# Crystals of space group Pmm2 screened for Debye temperature

Among 13 crystals of space group Pmm2, I searched for one with a Debye temperature of 110.17 K, within 10.00 K. The calculations used MACE-MPA-0 in MACE, one candidate per run.

The mean nearest-neighbour distance of every candidate is already known from earlier calculations. I have listed them below.

| candidate | mean nearest-neighbour distance (Å) |
|---|---|
| GaIn3P4 | 2.4941 |
| Al3B3AsP5 | 2.1198 |
| Re3Mo | 2.7681 |
| MgZn2HgSe4 | 2.5391 |
| In3Au3Sb2 | 2.7877 |
| HfTi2NbN4 | 2.1478 |
| MnFe2Ni5Pd4 | 2.5692 |
| Pd2SiGe | 2.5294 |
| BaHf2PbO6 | 2.2032 |
| AlInSbP | 2.5287 |
| Mg2CdHgTe3S | 2.6910 |
| Ga4SbAs2P | 2.4560 |
| AlSb3P4 | 2.5420 |

The choice was guided by earlier results for crystals of space group Pmm2. In those, a larger mean nearest-neighbour distance mostly came with a lower Debye temperature.

1. The first candidate is AlInSbP. Its Debye temperature comes out as 266.65 K.
2. Too high, so I picked In3Au3Sb2, whose mean nearest-neighbour distance is larger at 2.7877 Å. Its result is 105.35 K.

This is the one. The search among the crystals stops here.